## Required strain along [100] under uniaxial stress for a given mean nearest-neighbour distance of ScAl2GaN4 (P4mm)

This memo records a search for the strain along [100] under uniaxial stress at which ScAl2GaN4 (P4mm) reaches a mean nearest-neighbour distance of 2.0257 Å, give or take 0.0007 Å. All runs use PET-OMat-S in UPET. I can run the calculation at -3, -2, -1 and 0 % and at no other setting.

My first setting was 0 %, which gives 2.0208 Å. I began at one end of the available settings. The value was too low, so the only settings left to try were on one side, and I continued with -2 %. It gave 2.0301 Å.

A straight line through the last two runs reaches the target at about -1.1 %. The nearest available setting is -1 %, which gives 2.0255 Å. This value is acceptable, and I stopped the search.